## Candidate search by maximum atomic spin moment across films that contain sodium

Using VASP 6.6.1 with PBE, 8 films that contain sodium are screened one at a time for a maximum atomic spin moment of 1.781 μB, within 0.040 μB. Below are the candidates with their mean nearest-neighbour distance, obtained in earlier calculations.

| candidate | crystal structure | film | mean nearest-neighbour distance (Å) |
|---|---|---|---|
| NaFeAs(100) | – | 8 Å, As at the surface | 2.5181 |
| NaTmO2(001) | I4_1/amd | 7.7 Å | 2.2408 |
| NaNdS2(11-20) | R-3m | 4.1 Å | 2.6592 |
| NaLiFe2As2(100) | – | 8 Å, Na at the surface | 2.4440 |
| NaMnP(100) | P4/nmm | 9.4 Å | 2.4961 |
| Na2GaFe2As(100) | – | 8 Å, Ga at the surface | 2.5377 |
| Na2Fe2SnAs(100) | – | 8 Å, Sn at the surface | 2.5770 |
| Na2MnCl4(010) | Pbam | 12.0 Å | 2.5838 |

As earlier results for films that contain sodium show, a larger mean nearest-neighbour distance usually means a larger maximum atomic spin moment. Candidates are chosen with this in mind. Run 1: NaFeAs(100), with 2.016 μB. With the result too high, the search moves to NaMnP(100), whose mean nearest-neighbour distance is 2.4961 Å, a smaller value. It yields 2.846 μB. Contrary to the trend, NaMnP(100) moves the result away from the target. The search proceeds with mean nearest-neighbour distance as a rough guide only. Next, NaLiFe2As2(100), picked for its smaller mean nearest-neighbour distance of 2.4440 Å because the last value was too high. It returns 1.943 μB. Too high. Moving to a smaller mean nearest-neighbour distance, the next candidate is NaTmO2(001) (2.2408 Å), which gives 1.781 μB. That matches the target of 1.781 μB, and the search ends after four runs.